We are given 10 crystals that contain iodine and wish to find one whose band gap lies within 0.10 eV of 3.81 eV. The band gap is computed for a single candidate at a time, with LDA in GPAW 26.7.0. Before these calculations were made, each structure was relaxed using rVV10.

The mean atomic mass of each candidate is already known and is given in the table below.

| candidate | structure | mean atomic mass (u) |
|---|---|---|
| InPbAsI2 | P-6m2 | 130.1 |
| SnH9C3I | P2_1/m | 20.8 |
| PbBiAsI2 | P-6m2 | 149.0 |
| ScPbAsI2 | P-6m2 | 116.2 |
| GeH9C3I | P2_1/m | 17.5 |
| PbH9C3I | P2_1/m | 27.1 |
| Ga2PI | P3m1 | 74.3 |
| CoI2 | C2/m | 104.2 |
| Ge3SnI8 | R-3m | 112.6 |
| SnI2 | CdI2 type | 124.2 |

Earlier results for crystals that contain iodine show that those with a higher mean atomic mass mostly have a smaller band gap. We use this to guide the choice.

We begin with SnH9C3I, and its band gap is found to be 3.40 eV. Too low, so a lower mean atomic mass is wanted. We take GeH9C3I (17.5 u), which yields 3.81 eV. With this result we have found the crystal sought, and the search ends.